## Tuning the distance to the site's neighbours of Pt2Se3S (P3m1) by share of Se replaced by Br

Problem: for Pt2Se3S (P3m1), which share of Se replaced by Br brings the distance to the site's neighbours to 2.729 Å within 0.010 Å? Each trial is an r2SCAN+rVV10 calculation in VASP. The available settings are limited to 0, 3.7, 8.33 and 16.67 %.

Start at 8.33 %: the result is 2.680 Å. This is too low, and one run cannot show which way to go, so a second run is made at 3.7 %. It gives 2.659 Å. A linear estimate gives about 19.1 %. The nearest setting that can be run is 16.67 %. It gives 2.723 Å. This is within the tolerance, and the search stops here, after three runs.